This section looks for one among 9 crystals that contain selenium with a maximum zone-centre phonon frequency without LO shift of 242.6 cm⁻¹, within 6.0 cm⁻¹. Candidates are calculated one at a time with PBE+D3(BJ) in the unnamed code. The table below lists the volume per atom of each candidate. These values come from earlier calculations.

```
candidate         volume per atom (Å³)
GaIn2Se3 (P1)                     27.6
In4TeSe2S (P3m1)                  29.9
Ge3Se2S4 (P-3m1)                  20.3
Nb2SeS3 (P3m1)                    19.4
ReSeS (R3m)                       17.8
TiPtSe2S2 (Pm)                    19.4
HfPtSe2S2 (P2/m)                  21.5
HfSnSe2S2 (P2/m)                  23.9
ZrPtSe4 (P2/m)                    22.2
```

For crystals that contain selenium, a larger volume per atom mostly goes with a lower maximum zone-centre phonon frequency without LO shift. The search uses this as a guide.

1. The search starts with HfPtSe2S2. It gives 318.1 cm⁻¹.
2. This is too high. So the next candidate should have a larger volume per atom. It is GaIn2Se3, with a volume per atom of 27.6 Å³. It gives 255.6 cm⁻¹.
3. By a linear estimate, the target needs a volume per atom of about 28.9 Å³. Among the remaining crystals, In4TeSe2S is closest (29.9 Å³). It gives 244.9 cm⁻¹.

This crystal is the one sought. The search took three runs.